We look for a band gap of 1.112 eV, to within 0.200 eV, among 11 crystals of space group Pc, calculating the candidates one by one with HSE06 in VASP 6.6.1. The geometries were not relaxed in this step, but earlier with r2SCAN.

The mean atomic mass of each candidate is already known and is listed below.

```
candidate,mean atomic mass (u)
ZrHfSe4,97.60
TiSeS,52.97
Cd2GeSnAsP3,73.00
Cu3AsSe4,72.68
Cd3HgSe4,106.71
ScIn3O6,48.54
HfTiO4,48.39
ZnCd3Se4,89.81
Pd2TeSeS2,80.59
Sc3InO6,34.57
MgZn3O4,35.56
```

Within crystals of space group Pc, earlier results show the mean atomic masses and band gaps mostly moving in opposite directions, with a higher mean atomic mass usually meaning a smaller band gap. This is what guides our choice.

ZrHfSe4 goes first, with a band gap of 1.390 eV. That is too high, so next comes a crystal with a higher mean atomic mass: Cd3HgSe4, whose mean atomic mass is 106.71 u. It gives 1.088 eV. Its value matches the target of 1.112 eV within the tolerance, so this is the crystal the search was meant to find.